**Searching over the share of In replaced by Y for a wanted volume per atom in In2O3 (R-3c)**

The aim is to find the share of In replaced by Y at which In2O3 (R-3c) has a volume per atom of 13.2 Å³, to within 0.1 Å³. The runs use r2SCAN in the unnamed plane-wave code. Keep in mind that runs are restricted to 0, 25, 50, 75 and 100 %.

A first run at 75 % comes out at 14.1 Å³. That is too high. One run alone does not tell which way to go, so the next is at 100 %. It gives 14.6 Å³.

Going by a straight line through the last two results, the target should be near 30 %. At 25 %, the nearest setting, we get 13.2 Å³. Close enough to the target of 13.2 Å³. The search ends after three runs.